Objective: a volume per atom of 22.550 Å³ ± 0.100 Å³ for Hf3V2Se10 (P-3m1), reached by adjusting the biaxial strain in the (0001) plane. Method: PBE+D3(BJ), run in VASP. The search is confined to -3, -1.5, 0, +1.5 and +3 %, since runs are possible at these settings only.

Run 1 at 0 %: 22.051 Å³. The result so far is too low, and stretching a crystal usually gives it more volume. On that basis the search continues with +1.5 %, which returns 22.568 Å³. The search ends here, since the result is close enough to the target. Total: two runs.